Among 8 crystals that contain strontium, one is to be found whose longitudinal speed of sound equals 6.69 km/s within a tolerance of 0.10 km/s. The candidates are calculated one after another, with PBEsol in ABINIT 10.8.3.

Earlier calculations give the mean nearest-neighbour distance of the candidates, which is tabulated below.

| candidate | structure | mean nearest-neighbour distance (Å) |
|---|---|---|
| SrHfO3 | cubic perovskite | 2.2160 |
| SrS | rock salt | 2.9848 |
| SrSnO3 | cubic perovskite | 2.2013 |
| SrTiO3 | cubic perovskite | 2.1052 |
| Sr5CaBi2N2 | I4/mmm | 2.7426 |
| SrH2 | fluorite | 2.5083 |
| CsSrF3 | cubic perovskite | 2.5661 |
| SrZrO3 | cubic perovskite | 2.2354 |

Among crystals that contain strontium, a larger mean nearest-neighbour distance has mostly been found to go with a lower longitudinal speed of sound. The choice of candidates is guided accordingly.

For SrHfO3, taken first, the longitudinal speed of sound comes out as 6.42 km/s.

Since the result falls short of the target, the next candidate should have a smaller mean nearest-neighbour distance. SrSnO3 is chosen (2.2013 Å), and 6.69 km/s is obtained.

This crystal is therefore the one sought, and the search is ended.